We searched among 12 crystals that contain calcium for one with a formation energy of −0.66 eV/atom, within 0.10 eV/atom, calculating the formation energy with PBEsol in the unnamed code for one candidate at a time.

Values of the mean nearest-neighbour distance for all candidates are available from earlier calculations and are listed below.

| candidate | mean nearest-neighbour distance (Å) |
|---|---|
| SrCa2O3 (Immm) | 2.32 |
| Sr2CaMoO6 (I4/m) | 2.08 |
| CaPd2P2 (I4/mmm) | 2.47 |
| CaGeO3 (cubic perovskite) | 2.02 |
| CaPtO3 (Cmcm) | 2.07 |
| SrCaZr2O6 (I-42m) | 2.17 |
| Sr2CaHf3O9 (P4/mmm) | 2.21 |
| Ca2AuN (Cmcm) | 2.49 |
| CaCuAuSn2 (P2/c) | 2.72 |
| CaMgSe2 (C2/m) | 2.67 |
| Ca3CdPt3Pb (R-3m) | 2.91 |
| Sr3CaO4 (Pm-3m) | 2.52 |

Among crystals that contain calcium, earlier results indicate that a larger mean nearest-neighbour distance is mostly accompanied by a higher formation energy. This relation was used to select the next candidate.

We began with Sr3CaO4, for which the calculation yields −2.83 eV/atom. This is below the target, so we turned to a crystal with a larger mean nearest-neighbour distance, namely CaCuAuSn2 (2.72 Å), which gives −0.43 eV/atom. A straight line through the last two results puts the target at a mean nearest-neighbour distance of about 2.70 Å. Of those left, CaMgSe2 comes nearest (2.67 Å), and it gives −1.53 eV/atom. Taken together with the rule that guided the search, the results so far place the desired crystal at a mean nearest-neighbour distance between 2.67 Å and 2.72 Å. None of the candidates that remain untried falls within this interval, so the search ends here without a match. The closest value obtained was that of CaCuAuSn2, at −0.43 eV/atom.